## Finding the right pressure for a chosen band gap in B6AsN5 (Cm)

At which pressure does the band gap of B6AsN5 (Cm) reach 1.141 eV, to within 0.007 eV? Calculations with LAK in VASP can answer that. Structural relaxation was done beforehand, with r2SCAN. The calculations can only be run at a fixed set of settings: 0, 4, 8 and 12 GPa.

The search opens at 4 GPa, with a result of 1.111 eV. Too low, then. To learn which way the value moves, a second calculation at 0 GPa follows, and it yields 1.142 eV. That is within the tolerance, so the search ends after two runs.